# Which of the crystals that contain bromine has the wanted minimum direct gap

Among 9 crystals that contain bromine, we looked for one with a minimum direct gap of 1.780 eV, allowing 0.090 eV, and evaluated the candidates one by one with LDA (VWN) in FLEUR MaX-R8.1. Before the calculations, the structures were relaxed with a different method, r2SCAN+D3(BJ).

We already had the mean atomic mass of each candidate, listed here.

| candidate | mean atomic mass (u) |
|---|---|
| Ag2IBr (P6_3mc) | 105.64 |
| BeBr2 (Ibam) | 56.27 |
| SnBr4 (P-43m) | 87.67 |
| HgBr2 (P4_2/nmc) | 120.13 |
| BiSBr (Pnma) | 106.98 |
| Cd3Br4Cl2 (P-1) | 80.86 |
| HgBr (I4/mmm) | 140.25 |
| TeBr2 (rutile) | 95.80 |
| K2CdBr2F2 (P4/mmm) | 55.49 |

Among crystals that contain bromine, a higher mean atomic mass has mostly gone with a smaller minimum direct gap in earlier results, and this guides which candidate to try.

We started with HgBr2, which gives 1.097 eV. Since the result is too low, we chose BiSBr, whose mean atomic mass is lower at 106.98 u, and obtained 1.837 eV. This lies within the tolerance around the target of 1.780 eV, so this crystal is the one sought, found after two runs.